### Biaxial strain in the (001) plane and the volume per atom of Pt2Ir (Immm)

This section determines the biaxial strain in the (001) plane at which the volume per atom of Pt2Ir (Immm) reaches 15.10 Å³, within 0.04 Å³. The question is answered by calculations with PET-OMAD-S in UPET 0.3.1. The set of permitted settings comprises 0, +1, +2 and +3 % and nothing beyond these.

An initial calculation at 0 % yields 14.69 Å³.

The result so far is too low. The relation that stretching a crystal usually gives it more volume determines the side on which the search continues, and the calculation at +2 % yields 15.02 Å³.

The last step went in the right direction but not far enough. The next run is therefore made at +3 %, further along, and gives 15.22 Å³.

No available setting reproduces the target of 15.10 Å³ within the tolerance. It lies between the results for the neighbouring settings +2 % and +3 %, of which +2 % comes closer, giving 15.02 Å³. A straight line through the two results reaches the target at approximately +2.4 %.